Using VASP 6.6.1 with PBEsol, we search for the biaxial strain in the (110) plane at which the static permittivity of ScTaSi2O8 (I-4m2) equals 13.19 within 0.05. Calculations are possible at -0.75, 0, +0.75 and +1.5 %, but not at any setting in between.

We start at +1.5 %, which gives 14.24. At the extreme setting the value is too high. With no setting further out to try, the search has to continue on the opposite side, and 0 % is the next candidate. Its result is 13.48.

From a straight line through the two most recent points, the target lies near -0.57 %. At -0.75 %, the nearest available setting, the result is 13.20. As this falls within the tolerance, we stop the search, having made three runs in total.